# Matching a wanted shear modulus within crystals of space group P6/mmm that contain silicon

Among 12 crystals of space group P6/mmm that contain silicon, the workflow searches for one with a shear modulus of 73 GPa within 3 GPa. The shear modulus is obtained from PET-OMat-S calculations in UPET, one candidate at a time. The following table gives the volume per atom of the candidates, as obtained in earlier calculations.

```
candidate  volume per atom (Å³)
LaFe3Si2                  14.81
PrNi2Si3                  14.88
NaRu3Si2                  16.18
NbSi2                     14.86
MgCo6Si6                  11.92
YSi2                      19.14
LaNi2Si3                  15.15
GdNi2Si3                  14.32
TaFe6Si6                  12.04
ThRu3Si2                  16.57
LaOs3Si2                  17.09
HfFe6Si6                  12.27
```

Previous results for crystals of space group P6/mmm that contain silicon point to a common trend, in which candidates with a larger volume per atom mostly have a lower shear modulus. This trend is used to pick the next candidate.

The first candidate is YSi2, with a calculated shear modulus of 12 GPa.

To bring the value up, the next candidate should have a smaller volume per atom. The choice is LaFe3Si2, at 14.81 Å³, which gives 58 GPa.

Since the value is too low, a candidate with a smaller volume per atom is chosen next. This is GdNi2Si3, whose volume per atom is 14.32 Å³, and its result is 70 GPa.

With this result inside the tolerance, the crystal is identified, and the workflow stops after three runs.